Goal of this workflow: a band gap of 0.415 eV (within 0.007 eV) for MgZn2CdO4 (R3m), reached by adjusting the biaxial strain in the (11-20) plane. Each run is an LDA calculation in SIESTA. You can choose from 0, +1, +2 and +3 %. Other settings cannot be run.

Running at +3 % first, we obtain 0.308 eV. With the first run at the end of the range already too low, every remaining candidate lies on one side. The workflow picks +1 % and obtains 0.399 eV. That moved in the right direction, though not far enough. The next run is at 0 %, further on, and gives 0.436 eV. The search ends without a match. The target 0.415 eV lies between the results for 0 % and +1 %, which are neighbouring settings, but neither result is within the tolerance. The closest is +1 %, with 0.399 eV. A straight line between the two results reaches the target at about +0.6 %.